### A crystal with the wanted density among crystals of space group Cmcm that contain chlorine

Here is how I searched 11 crystals of space group Cmcm that contain chlorine for a density of 2.653 g/cm³, within 0.100 g/cm³. The runs used PET-MAD-S 1.6 in UPET 0.3.1, one candidate at a time. Here are the candidates with their known mean atomic masses:

| candidate | mean atomic mass (u) |
|---|---|
| CsLi2Cl3 | 42.2 |
| CsSrCl3 | 65.4 |
| InCl | 75.1 |
| CsNaCl2 | 56.7 |
| CsCuCl2 | 66.8 |
| CsAu2Cl3 | 105.5 |
| AlCl3 | 33.3 |
| CsKCl2 | 60.7 |
| KNaCl2 | 33.2 |
| NaBCl4 | 29.3 |
| CuBiSCl2 | 75.1 |

Among crystals of space group Cmcm that contain chlorine, a higher mean atomic mass mostly goes with a higher density. That guides the choice here.

CsNaCl2 came first, with a result of 3.066 g/cm³. The result was above the target. So I went to a lower mean atomic mass and chose CsLi2Cl3 (42.2 u). That gave 2.599 g/cm³. This one fits, so I stopped here.